Using PET-OMAD-S in UPET, the Young's modulus of 15 crystals of space group I4/mmm that contain silicon is calculated one at a time until one comes to 381 GPa, within 6 GPa.

We already have the volume per atom of each candidate from earlier calculations. I have listed them here:

```
candidate  volume per atom (Å³)
CaCu2Si2                   15.7
YCo2Si2                    14.2
TaSi2                      14.4
LaRh2Si2                   17.1
Si                         21.1
ZrPt2Si2                   15.7
YPd2Si2                    16.6
CaPd2Si2                   17.0
BaZn2Si2                   19.8
LuCu2Si2                   14.8
LaCo2Si2                   15.5
SrCu2Si2                   16.8
MoSi2                      13.3
LuOs2Si2                   16.1
ScCu2Si2                   14.3
```

For crystals of space group I4/mmm that contain silicon, earlier results suggest that the volume per atom and the Young's modulus mostly move in opposite directions: a larger volume per atom tends to mean a lower Young's modulus. I chose the candidates with this in mind. First came LuCu2Si2. Its Young's modulus came out at 151 GPa. Since the result is below the target, I moved to a smaller volume per atom and took MoSi2 (13.3 Å³), which gave 377 GPa. Since that is close enough to 381 GPa, this crystal is the one the search was meant to find, and the search ends after two runs.